### A crystal with a chosen minimum direct gap, picked from crystals that contain nitrogen

Among 9 crystals that contain nitrogen, which one has a minimum direct gap of 2.468 eV, within 0.090 eV? PBE0@PBE calculations in GPAW are run for one candidate at a time. Structures were relaxed with PBEsol before these calculations. The mean atomic mass of each candidate is already known:

| candidate | structure | mean atomic mass (u) |
|---|---|---|
| AlN | wurtzite | 20 |
| ZnSiN2 | P3m1 | 30 |
| InAlN2 | Pmn2_1 | 42 |
| LiMgN | half-Heusler | 15 |
| AlIn4BN6 | P3m1 | 48 |
| YInN2 | P-4m2 | 58 |
| ZrSi2N4 | Cc | 29 |
| CaSbCN | R3m | 47 |
| AlGaIn2N4 | I-4 | 48 |

For crystals that contain nitrogen, earlier results indicate that the minimum direct gap is mostly smaller where the mean atomic mass is higher. The search uses this to decide which candidate to try. The search starts with ZnSiN2. The result is 2.932 eV. Above the target. A higher mean atomic mass is needed, so InAlN2 comes next, with 42 u. Its result is 2.818 eV. The result is above the target. CaSbCN has a higher mean atomic mass (47 u) and is tried next. It gives 2.033 eV. Status: no match. Expected mean atomic mass range: 42 u to 47 u, from the results so far and the search rule. Untried candidates in this range: none. Closest result: InAlN2, with 2.818 eV.